The question is which biaxial strain in the (0001) plane brings the volume per atom of Si5GeN8 (R-3m) to 8.339 Å³, within 0.030 Å³. It is answered with PBEsol in VASP. The data set covers -3, -2, -1 and 0 % and no other settings.

First run: at 0 %, 8.573 Å³. Because stretching a crystal usually gives it more volume, a value that is too high calls for a move to -2 %. The run with -2 % gives 8.278 Å³.

The results at -2 % and 0 % bracket the target. We run at -1 %, which lies between them, and get 8.425 Å³. The results for -2 % and -1 % lie on either side of 8.339 Å³. No setting lies between them. Neither result is within the tolerance. The best one is -2 %, which gives 8.278 Å³. A straight line gives about -1.6 % for the target.